The mean nearest-neighbour distance is to be 2.96 Å, within 0.03 Å, for one of 12 crystals of four elements. Candidates are calculated singly with PBEsol+U, using the unnamed code.

Known values of mean atomic mass for the candidates:

\begin{tabular}{lr}
\hline
candidate & mean atomic mass (u) \\
\hline
Ba2TiSnO6 (P4/mmm) & 54 \\
VPb2BiO6 (P4/mmm) & 77 \\
ZrHfTi2O8 (C222) & 41 \\
BaZnSO (Cmcm) & 63 \\
Mg3Zn2CdTe6 (P31m) & 90 \\
Ba2ZrTiO6 (P4/mmm) & 51 \\
TiSnPb2O6 (P4/mmm) & 68 \\
BaCaHf2O6 (Fm-3m) & 63 \\
Mg3Zn2CdSe6 (P31m) & 66 \\
GdAgHgPt (F-43m) & 165 \\
Ba2TiPbO6 (P4/mmm) & 63 \\
ZrTiGe2O8 (C222) & 34 \\
\hline
\end{tabular}

We are guided by earlier results for crystals of four elements: where the mean atomic mass is higher, the mean nearest-neighbour distance is mostly larger as well. We begin with Ba2ZrTiO6, which gives 2.17 Å. Too low, so GdAgHgPt is tried next, with its higher mean atomic mass of 165 u. Result: 2.96 Å. Result: GdAgHgPt gives 2.96 Å, which meets the target. Two runs were needed in all.